On the biaxial strain in the (001) plane required for a given volume per atom of YIr2 (cubic Laves)

The task is to find the biaxial strain in the (001) plane at which the volume per atom of YIr2 (cubic Laves) reaches 18.010 Å³, within 0.020 Å³. This is answered by calculations with PET-MAD-S 1.6 in UPET 0.3.1. A run may be performed at each of the settings -1, -0.5, 0, +0.5 and +1 %, but at no other setting.

At 0 %, the first calculation yields 17.943 Å³. With the value too low, the choice of the next setting follows from physics: stretching a crystal usually gives it more volume. The run at +1 % gives 18.098 Å³. Taking the last two runs and assuming a straight line, the target is expected near +0.43 %. The nearest possible setting is +0.5 %, and it gives 18.020 Å³. The result agrees with the target of 18.010 Å³ within the tolerance, so the search is complete after three runs.